At what biaxial strain in the (001) plane does the mean nearest-neighbour distance of Al8SbAs7 (Pm) reach 2.5044 Å, to within 0.0020 Å? Calculations with PET-OMat-S in UPET 0.3.1 answer the question. The calculations can only be run at a fixed set of settings, however: -1, 0, +1 and +2 %.

We begin at 0 %, which yields 2.4923 Å. So far the value is too low. Since stretching a crystal usually moves its atoms apart, the next setting to try is +1 %, which gives 2.5014 Å. The direction was right but the step too short, so the next run goes further, to +2 %, and yields 2.5093 Å. No setting meets the target of 2.5044 Å. It lies between the values for the adjacent settings +1 % and +2 %, and both fall outside the tolerance. +1 % comes closest, with 2.5014 Å. A simple linear interpolation puts the crossing point at around +1.4 %.